Finding the strain along [010] under uniaxial stress that gives InPO4 (Pnma) a desired density

The question here is at which strain along [010] under uniaxial stress the density of InPO4 (Pnma) reaches 4.800 g/cm³, within 0.005 g/cm³. Calculations with LDA in CP2K are used to answer it. Calculations are available only at the following settings: -2.4, -1.2, 0, +1.2 and +2.4 %.

At 0 %, the first run gives 4.788 g/cm³.

The value so far is too low. Since stretching a crystal usually lowers its density, the next setting to try is -1.2 %, which gives 4.814 g/cm³. Between -1.2 % and 0 % the result passes through 4.800 g/cm³, but no available setting lies close enough to it. The best we can offer is 0 %, which gives 4.788 g/cm³. If the results change linearly between the two settings, the target would be met at about -0.6 %.